Calculations with PBEsol in CP2K 2026.2 were used to find the pressure giving CaC2 (I4/mmm) a lattice parameter a of 3.7145 Å, within 0.0080 Å. No runs were possible between or beyond the listed settings, which were 0, 2, 4, 6 and 8 GPa.

A first run at 0 GPa gave 3.8437 Å.

Because pressure usually shortens the lattice parameters and the value so far was too high, the setting 4 GPa was tried next. It gave 3.7496 Å.

The last two runs, joined by a straight line, met the target near 5.5 GPa. The next run used 6 GPa, as near as was available, and gave 3.7115 Å.

This was within the tolerance, and the search ended after three runs.